## Finding a crystal with a wanted maximum zone-centre phonon frequency without LO shift among crystals that contain tin

This search covers 11 crystals that contain tin. The aim is a maximum zone-centre phonon frequency without LO shift of 557.01 cm⁻¹, with a tolerance of 30.00 cm⁻¹, and the maximum zone-centre phonon frequency without LO shift is computed with MACE-MPA-0 in MACE 0.3.16 for one candidate at a time. The following table lists the mean atomic mass of each candidate, known before the search.

| candidate | structure | mean atomic mass (u) |
|---|---|---|
| Ba2Sn3 | Immm | 126 |
| CoCuAgSn | F-43m | 87 |
| InHgSnO4 | Pmc2_1 | 71 |
| Li4Mg2SiSn | Cmm2 | 28 |
| NiAuPdSn | P3m1 | 120 |
| Ni2AuSn | P4/mmm | 108 |
| SrCaHf4Sn2O12 | I4/mmm | 64 |
| TbSnAs | P-6m2 | 118 |
| BaMgSn2O6 | P4/mmm | 50 |
| Sc2TiSnO7 | Cm | 33 |
| Ag4Sn | Ccce | 110 |

A useful guide comes from earlier results for crystals that contain tin: where the mean atomic mass is higher, the maximum zone-centre phonon frequency without LO shift is mostly lower. We started with Ag4Sn, which gives 161.02 cm⁻¹. Since the value is too low, we picked SrCaHf4Sn2O12, which has a lower mean atomic mass of 64 u. The result is 798.79 cm⁻¹. A linear estimate from the two most recent results gives a mean atomic mass of about 81 u. The nearest remaining crystal is CoCuAgSn, with 87 u, and it gives 178.08 cm⁻¹. Drawing a straight line through the last two results, we expect the target at a mean atomic mass of roughly 73 u. InHgSnO4, with 71 u, is the nearest remaining candidate and gives 573.82 cm⁻¹. The result lies close enough to 557.01 cm⁻¹, which makes this crystal the one we wanted. The search ended after four runs.